Problem: which of 15 crystals of two elements has a Debye temperature of 187.21 K, within 8.00 K? The Debye temperature is calculated with EAM in LAMMPS, one candidate at a time. The following table lists the volume per atom of each candidate, known from earlier calculations.

| candidate | volume per atom (Å³) |
|---|---|
| AlAg (P-3m1) | 17.1 |
| Cu2Pb (I4/mmm) | 17.8 |
| Ni3Pd (Cu3Au type) | 12.0 |
| Cu8Pt (I4/mmm) | 11.7 |
| Ag2Au5 (R-3m) | 16.9 |
| Ag3Pb (Cu3Au type) | 20.3 |
| NiAu3 (Cu3Au type) | 15.6 |
| Pd2Pt3 (C2/m) | 14.8 |
| Pd3Pt5 (I4/mmm) | 14.8 |
| CoPt (P4/nmm) | 12.9 |
| Ni4Pt (R-3m) | 11.6 |
| AlCu8 (I4/mmm) | 12.0 |
| Fe5Ni (Cmmm) | 11.5 |
| Co5Pd (P-3m1) | 11.9 |
| Ag3Au2 (R-3m) | 16.8 |

For crystals of two elements, earlier results indicate that the Debye temperature is mostly lower where the volume per atom is larger. The choice of candidates follows this trend.

We start with Ag3Pb. The result is 156.17 K. Too low, so a smaller volume per atom is chosen: Cu2Pb, at 17.8 Å³. Result: 189.26 K. This is the crystal that was looked for. The search took two runs.